Which of these 13 crystals of space group P3m1 that contain gold has a Fermi velocity of 9.662 ×10⁵ m/s, within 0.300 ×10⁵ m/s? I calculated the Fermi velocity with PBE in VASP 6.6.1, one candidate at a time.

Known mean atomic mass of the candidates:

```
candidate	mean atomic mass (u)
CdAg2Au	131
InAgAuSn	135
YAuTeO	107
AuBiTe2	165
InAuSe2	117
AlAuSe2	95
NiAuSnBi	146
GaAuTe2	130
GaAuS2	83
InCuAu	125
CuAuSnBi	147
InAg2Au	132
InAuSb2	139
```

I chose the next candidate using a trend from earlier results for crystals of space group P3m1 that contain gold: where the mean atomic mass is higher, the Fermi velocity is mostly higher as well. The first candidate is GaAuS2, and its Fermi velocity comes out as 2.196 ×10⁵ m/s. To bring the value up I chose InAg2Au, with a higher mean atomic mass (132 u). It gives 11.063 ×10⁵ m/s. A straight line through the last two results puts the target at a mean atomic mass of about 124 u. The nearest candidate left is InCuAu (125 u), and it gives 9.505 ×10⁵ m/s. That is close enough to 9.662 ×10⁵ m/s, so the search ends with this crystal.